The biaxial strain in the (100) plane at which the Fermi velocity of Co2RhRu (C2/m) comes to 3.011 ×10⁵ m/s, within 0.020 ×10⁵ m/s, is sought. Calculations were performed with PBE in VASP. No settings other than -1, 0, +1 and +2 % were considered in the calculations.

At 0 %, the first run yields 2.982 ×10⁵ m/s. The result lies below the target. To find the direction, a second run is performed at -1 %, which yields 3.061 ×10⁵ m/s. Although 3.011 ×10⁵ m/s is bracketed by the results for -1 % and 0 %, which are neighbouring settings, neither result is close enough to it. No finer setting is available. The best result is 2.982 ×10⁵ m/s, for 0 %, and linear interpolation puts the target at about -0.4 %.